**Finding the share of Sr replaced by Ba at which Sr2NbAlO6 (P4/mmm) reaches a given lattice parameter c**

The lattice parameter c of Sr2NbAlO6 (P4/mmm) should reach 7.798 Å, within 0.010 Å. The share of Sr replaced by Ba needed for this is found from r2SCAN calculations in VASP 6.6.1. Calculations are available only at the following settings: 0, 25, 50, 75 and 100 %.

The run at 25 % comes first and gives 7.839 Å. The value is too high. With only one run the direction is unknown, so a second run follows at 0 %, giving 7.792 Å. The target of 7.798 Å is thus met within the tolerance, and the search stops here.